This example shows how to search for the strain along [1-100] under uniaxial stress that brings the volume per atom of Hf6CN5 (P-3m1) to 11.424 Å³, within 0.005 Å³. Each run is a PBEsol calculation in VASP 6.6.1. You cannot pick any setting you like, though. A run can be carried out at -1, -0.5, 0, +0.5 and +1 % only.

At -0.5 %, the first run comes out at 11.451 Å³. At the moment the value is too high. It helps to recall that stretching a crystal usually gives it more volume. Following this, we choose -1 %, and the result is 11.425 Å³. That falls within the tolerance, and the search is complete.